Screening point defects in crystals that contain nitrogen by defect formation energy

We are looking for a crystal among 15 point defects in crystals that contain nitrogen whose defect formation energy is 1.459 eV, give or take 0.200 eV. Each candidate is calculated separately with PBEsol in VASP.

The table below lists the outward shift of the neighbours of each candidate, taken from earlier calculations.

```
candidate,crystal structure,defect,mean outward shift of neighbours (Å)
HfTi2CN2,P3m1,"Hf vacancy, cell of 23 atoms",0.07
V3Ga3N8,Pm,"V vacancy (site 1 of 3), cell of 27 atoms",0.38
AlGa2PN2,Cm,"N vacancy (site 4 of 4), cell of 23 atoms",0.02
Al4GaInN6,P3m1,"In-on-Al antisite (site 1 of 4), cell of 36 atoms",0.20
Zr6CN5,Cmmm,"C-on-N antisite (site 2 of 3), cell of 24 atoms",-0.01
MgSiN2,I-42d,"Si-on-N antisite, cell of 32 atoms",0.22
GaAlN2,Pm,"N vacancy (site 3 of 8), cell of 31 atoms",-0.07
Ta6CN2,P312,"N vacancy (site 2 of 2), cell of 26 atoms",0.01
HfTi3N4,Pmmm,"N vacancy (site 2 of 3), cell of 31 atoms",0.06
YSc4GaN6,P2/m,"N vacancy (site 1 of 4), cell of 23 atoms",0.07
TaN,P-62m,"Ta vacancy (3-fold site), cell of 35 atoms",0.03
HfTiCN,P4/mmm,"Hf vacancy, −1% biaxial strain in the (001) plane, cell of 31 atoms",0.05
ScAl2In3N6,P3m1,"N vacancy (site 6 of 6), cell of 35 atoms",-0.09
Hf4C3N,Pm-3m,"N-on-C antisite, cell of 32 atoms",0.01
Hf2Ti6CN7,I4/mmm,"N vacancy (site 2 of 3), cell of 31 atoms",0.04
```

We can use a trend from earlier results here. For point defects in crystals that contain nitrogen, those with a larger outward shift of the neighbours mostly also have a higher defect formation energy.

The first candidate is the Hf vacancy in HfTiCN, and its defect formation energy comes out as 5.436 eV. Too high. We pick the N vacancy in ScAl2In3N6, whose outward shift of the neighbours is smaller at −0.09 Å, and obtain 1.509 eV. This crystal meets the target of 1.459 eV within the tolerance, so we stop after two runs.